Which of 8 films with (100) faces has a minimum direct gap of 1.45 eV, within 0.10 eV? The minimum direct gap is calculated with PBE in VASP 6.6.1, one candidate at a time. Earlier calculations give the mean nearest-neighbour distance of each candidate:

```json
[
  {"candidate": "Al2GaAs3(100)", "crystal structure": "I-4m2", "film": "4.0 Å", "mean nearest-neighbour distance (Å)": 2.4181},
  {"candidate": "ZnCd2Te3(100)", "crystal structure": "I-4m2", "film": "6.9 Å", "mean nearest-neighbour distance (Å)": 2.7402},
  {"candidate": "YTaO4(100)", "crystal structure": "I-4m2", "film": "8.0 Å", "mean nearest-neighbour distance (Å)": 1.9824},
  {"candidate": "ZrTiO4(100)", "crystal structure": "C2/m", "film": "10.4 Å", "mean nearest-neighbour distance (Å)": 1.9447},
  {"candidate": "MgPbO2(100)", "crystal structure": "P4/nmm", "film": "8.0 Å", "mean nearest-neighbour distance (Å)": 2.0734},
  {"candidate": "GaInN2(100)", "crystal structure": "Pmn2_1", "film": "10.2 Å", "mean nearest-neighbour distance (Å)": 1.9793},
  {"candidate": "Li2CN2(100)", "crystal structure": "I4/mmm", "film": "7.4 Å", "mean nearest-neighbour distance (Å)": 1.5486},
  {"candidate": "MgSiN2(100)", "crystal structure": "Pna2_1", "film": "10.6 Å", "mean nearest-neighbour distance (Å)": 1.7889}
]
```

For films with (100) faces, earlier results link a larger mean nearest-neighbour distance to a smaller minimum direct gap in most cases. The choice of the next candidate follows this trend. The first candidate is ZrTiO4(100), with a minimum direct gap of 2.71 eV. Since the value lies above the target, Al2GaAs3(100) is chosen next for its larger mean nearest-neighbour distance of 2.4181 Å. It yields 1.78 eV. This is too high, so the next candidate has a larger mean nearest-neighbour distance: ZnCd2Te3(100), at 2.7402 Å. It gives 1.46 eV. This is the crystal that was looked for, and the search stops here.